Calculations with rev-vdW-DF2 in VASP are used to find the pressure at which AlB3As2N6 (P3m1) has a lattice parameter c of 19.8137 Å. A deviation of up to 0.0600 Å is accepted. The available settings are 0, 1, 2 and 4 GPa, and no others can be run.

Starting at 0 GPa, the calculation gives 21.0615 Å. The current result is too high, and pressure usually shortens the lattice parameters. The search therefore continues with 2 GPa, which gives 20.3089 Å. Drawing a straight line through the last two results puts the target near 3.3 GPa. The next run is at 4 GPa, the nearest setting available, and gives 19.7868 Å. This result is close enough to the target, so no further run is needed.